Aim of this series: pick out, from 14 films with (100) faces, a crystal with an ionisation energy of 5.04 eV within 0.10 eV, calculating one candidate at a time with PBEsol in Quantum ESPRESSO 7.5.

Earlier calculations had given the band gap for every candidate. These values are listed below.

```
candidate,crystal structure,film,band gap (eV)
CdPbSe2(100),Pmn2_1,4.0 Å,1.04
Si2GeC(100),Pmn2_1,8.2 Å,0.24
MgZn3O4(100),Imm2,3.5 Å,1.67
Ca2ZrGeB2P2(100),–,"8 Å, Zr at the surface",0.26
MgHg2SeS2(100),I-4m2,8.4 Å,1.01
KCdSb(100),P4/nmm,4.8 Å,0.54
Li2GeO3(100),Cmc2_1,9.6 Å,3.76
Ga3In2As5(100),C2,18.5 Å,0.84
LaTeF(100),P4/nmm,4.3 Å,2.05
CdPbS2(100),Pmn2_1,3.9 Å,1.37
GaIn4P5(100),Imm2,8.2 Å,1.23
ScNbO4(100),Pmn2_1,10.2 Å,2.51
Ag2S(100),Cmcm,7.0 Å,0.75
Al2GaP3(100),Imm2,7.7 Å,1.23
```

Among films with (100) faces, a larger band gap had mostly gone with a higher ionisation energy in earlier results. The search was steered by this.

1. A first calculation on Li2GeO3(100) gave an ionisation energy of 6.23 eV.
2. Since the value was too high, the next candidate needed a smaller band gap. ScNbO4(100), at 2.51 eV, was run and gave 6.93 eV.
3. The run on ScNbO4(100) did not follow the rule of thumb and took the result away from the target. Other factors besides the band gap were at work. The search went on. To bring the value down toward the target, a smaller band gap was tried: Ag2S(100), at 0.75 eV, which gave 5.01 eV.

The value fell within the tolerance, so the search ended with this crystal.